### Finding the biaxial strain in the (100) plane that gives GeO2 (rutile) a chosen band gap

At which biaxial strain in the (100) plane does the band gap of GeO2 (rutile) reach 2.900 eV, to within 0.020 eV? We answer this with mBJ calculations in VASP. Structure relaxation had been done separately, with PBE. Runs are possible only at the following settings: 0, +0.8, +1.6 and +2.4 %.

At 0 %, the first result is 3.025 eV. Starting from an extreme setting gave a value that is too high. That leaves settings on one side only, and the next run, with +1.6 %, gives 2.776 eV. A straight line through the two latest results hits the target at about +0.80 %. The closest setting is +0.8 %, with a result of 2.897 eV. The result lies within the tolerance, and the search is done after three runs.